Which biaxial strain in the (0001) plane gives Si7Ge (R3m) a mean nearest-neighbour distance of 2.3646 Å, within 0.0010 Å? To find out, we calculate the mean nearest-neighbour distance with PET-OMat-S in UPET 0.3.1 at several settings. Only the settings -1.6, -0.8, 0, +0.8 and +1.6 % are open to calculation, and no values in between can be tried.

At 0 %, the starting point, the result is 2.3708 Å.

So far the value is too high. Physics gives a clear hint here: stretching a crystal usually moves its atoms apart. Following that hint, we move to -1.6 % and obtain 2.3541 Å.

By a straight-line estimate from the two latest runs, we need about -0.59 %. The closest setting is -0.8 %, which gives 2.3651 Å.

That is close enough to the target of 2.3646 Å, so we stop.